We have 11 tellurium-doped crystals that contain sulfur and want one with a change in volume per atom of 2.130 %, give or take 0.050 %. Each candidate gets its own r2SCAN calculation in VASP 6.6.1.

Earlier work has calculated the distance to the site's neighbours for all candidates. The table lists them.

```
candidate   crystal structure                      defect  mean distance to neighbours (Å)
Ag3PS4                 Pmn2_1  Te-doped, cell of 32 atoms                            2.449
Hf2S                 P6_3/mmc  Te-doped, cell of 24 atoms                            2.781
ZrSeS                    Imma  Te-doped, cell of 24 atoms                            2.907
CdHg2Se2S              Cmc2_1  Te-doped, cell of 36 atoms                            2.790
CdHgSeS                   R3m  Te-doped, cell of 28 atoms                            2.787
Mg2SeS                  P-4m2  Te-doped, cell of 32 atoms                            2.724
MgCdS2                   P3m1  Te-doped, cell of 36 atoms                            2.743
Cd4Se3S                  P3m1  Te-doped, cell of 32 atoms                            2.782
Cd3Hg3Se5S               P3m1  Te-doped, cell of 36 atoms                            2.805
Zn3HgSe2S2               Pmm2  Te-doped, cell of 32 atoms                            2.601
MgCd5S6                  P3m1  Te-doped, cell of 36 atoms                            2.779
```

For tellurium-doped crystals that contain sulfur, earlier results link the two properties in opposite directions: where the distance to the site's neighbours is larger, the change in volume per atom is mostly smaller. That pattern steers the search. We begin with Te-doped ZrSeS, which gives 1.440 %. The result falls short. The next candidate, Te-doped MgCdS2, has a smaller distance to the site's neighbours of 2.743 Å and yields 2.121 %. This crystal fits the target, and the search finishes after two runs.